**Effect of biaxial strain in the (001) plane on the mean nearest-neighbour distance of Ni7PdSi4Ge4 (Pm)**

At which biaxial strain in the (001) plane does the mean nearest-neighbour distance of Ni7PdSi4Ge4 (Pm) reach 2.3226 Å, within 0.0006 Å? Calculations with r2SCAN in the unnamed code answer this question. Only the following settings are available for the runs: 0, +0.75, +1.5 and +2.25 %.

The first run, at 0 %, gives 2.3147 Å. So far the value is too low. Since stretching a crystal usually moves its atoms apart, the next setting lies on the side that corrects this, and +1.5 % gives 2.3213 Å. Still short of the target after a step in the right direction, the search moves on to +2.25 %, which gives 2.3241 Å. Here no available setting meets the tolerance. The target of 2.3226 Å falls between the results for the adjacent settings +1.5 % and +2.25 %. The closest result is 2.3213 Å, from +1.5 %. On a straight line between the two, the target would lie at about +1.85 %.